Bi2TeO6 (Cmce): finding the biaxial strain in the (100) plane that gives a chosen band gap

Which biaxial strain in the (100) plane brings the band gap of Bi2TeO6 (Cmce) to 2.82 eV, within 0.01 eV? Calculations with HSE06, carried out in VASP 6.6.1, settle this. The crystal structures had been relaxed beforehand with a different method, r2SCAN. The settings open to calculation are -3, -2, -1 and 0 %.

The first run, at 0 %, gives 2.79 eV. With the first run at the edge of the range and its value too low, one side of the range is closed. The next run is at −1 %. Its value is 2.82 eV. This meets the target of 2.82 eV within the tolerance. The search stops after two runs.